This search finds the pressure for which the density of GaIn5Sb6 (C2/m) equals 6.98 g/cm³ within 0.01 g/cm³. Calculations: PBE, VASP 6.6.1. Calculations exist for 0, 0.5, 1 and 2 GPa and for no other settings.

The first run, at 0 GPa, gives 6.73 g/cm³. The value so far is too low. Since pressure raises the density, the next setting is 1 GPa. It gives 6.86 g/cm³. A straight line through the last two runs reaches the target near 1.92 GPa. The closest available setting is 2 GPa, which gives 6.98 g/cm³. This lies within the tolerance of the target. The search took three runs.